A screen of crystals of space group Pmm2 that contain nitrogen for a desired shear modulus

Among 12 crystals of space group Pmm2 that contain nitrogen, the search is for a crystal with a shear modulus of 179.83 GPa, within 6.00 GPa, and the candidates are taken one by one and calculated with PET-MAD-S 1.6 using UPET 0.3.1. The table below gives the formation energy of the candidates, taken from earlier calculations.

| candidate | formation energy (eV/atom) |
|---|---|
| ZrHfTi2N4 | -1.8830 |
| Ti2Ta2CN3 | -1.4321 |
| HfTi2VN4 | -1.7261 |
| AlIn3SbN3 | -0.0866 |
| YSc2InN4 | -1.5645 |
| In4SbAsN2 | 0.0472 |
| TaMoN2 | -0.8920 |
| AlGaBiN | -0.1275 |
| MgGa2GeN4 | -0.6379 |
| AlGaAsN | -0.4731 |
| ZrHf2TiN4 | -1.9327 |
| HfTiTa2N4 | -1.6291 |

For crystals of space group Pmm2 that contain nitrogen, earlier results indicate that a higher formation energy mostly comes with a lower shear modulus. This relation is used to direct the search.

1. The first crystal calculated is In4SbAsN2, which gives 28.03 GPa.
2. The result lies below the target, so the next candidate should have a lower formation energy. This is ZrHfTi2N4, whose formation energy is -1.8830 eV/atom, and it yields 180.74 GPa.

With this result, the crystal in question is identified as the one that was sought, after two runs in total.